The task is to find, among 12 crystals of space group P3m1, one with a minimum direct gap of 0.60 eV, give or take 0.10 eV. Each candidate is calculated in turn with AM05 in VASP.

The mean nearest-neighbour distance of every candidate is known from previous calculations. Here they are.

```
candidate  mean nearest-neighbour distance (Å)
Al4GaBN6                                1.8106
MgZnO2                                  1.9762
SiGe3                                   2.4280
Zn2SeS                                  2.3579
Ga3AsP2                                 2.3695
AlGaInP3                                2.3888
GeC                                     1.9871
AlBN2                                   1.6409
Zn3Se2S                                 2.3844
AlGaBN3                                 1.7328
AlGa2N3                                 1.9171
GaBPN                                   1.7730
```

Past calculations on crystals of space group P3m1 point to a trend. A larger mean nearest-neighbour distance mostly comes with a smaller minimum direct gap. This guides the choice of candidates.

Starting with AlGaBN3, we get 3.40 eV. That is too high, so the next candidate should have a larger mean nearest-neighbour distance. The choice is AlGaInP3, whose mean nearest-neighbour distance is 2.3888 Å. It gives 1.14 eV. The result is too high. The next pick is SiGe3, with a larger mean nearest-neighbour distance of 2.4280 Å. It returns 0.23 eV. What the search needed was a crystal with a mean nearest-neighbour distance between 2.3888 Å and 2.4280 Å. Both the results so far and the rule guiding the search point to that range. Among the candidates not yet tried, none lies inside it. SiGe3 came nearest, with 0.23 eV.